The goal is a substitution energy of 0.8 eV, with a tolerance of 0.1 eV. We go through 10 point defects in crystals that contain nickel one at a time and calculate the substitution energy with PBE in VASP 6.6.1. The following table lists the change in volume per atom for each candidate, taken from earlier calculations.

| candidate | crystal structure | defect | change in volume (%) |
|---|---|---|---|
| NiSi2 | fluorite | Pd-doped, cell of 24 atoms | 2.86 |
| CoNi3Si8 | Pmmm | Fe-doped, cell of 24 atoms | -0.85 |
| Mn2Ni3Pd3 | P-4m2 | Ti-doped, cell of 32 atoms | 0.05 |
| NiWO4 | P2/c | Cr-doped, cell of 24 atoms | -0.08 |
| Al6Co2Ni3Ir | I4/mmm | Cu-doped, cell of 24 atoms | 0.64 |
| Zr2Ni | I4/mcm | Fe-doped, cell of 24 atoms | 0.03 |
| AlNiCuRu | F-43m | Pd-doped, cell of 32 atoms | 1.29 |
| CrNiAs | P-62m | Pb-doped, cell of 27 atoms | 3.46 |
| AlNiAg | I4mm | Zn-doped, cell of 27 atoms | 1.35 |
| Ni | fcc | Al-doped, cell of 27 atoms | 0.53 |

Among point defects in crystals that contain nickel, a larger change in volume per atom mostly goes with a higher substitution energy, according to earlier results. The search uses this to choose among the candidates.

The first candidate is Pb-doped CrNiAs, with a substitution energy of 2.5 eV.

To bring the result down toward the target, we choose a smaller change in volume per atom: Zn-doped AlNiAg with 1.35 %, giving 0.6 eV.

To bring the result up toward the target, we choose a larger change in volume per atom: Pd-doped NiSi2 with 2.86 %, giving 0.7 eV.

With this result, the crystal matches the target, and the search finishes.